This section describes a search for the share of Bi replaced by As that brings the band gap of Ca4Bi2O (I4/mmm) to 1.250 eV, within a tolerance of 0.020 eV. All runs used SCAN in VASP. All structures were taken from an earlier relaxation with r2SCAN. Runs could be performed only at 0, 25, 50, 75 and 100 %.

A first run at 25 % gives 1.192 eV.

Because the value is too low and one run gives no direction, we made a second run at 50 %. This yields 1.246 eV. This is within the tolerance, so the search is complete.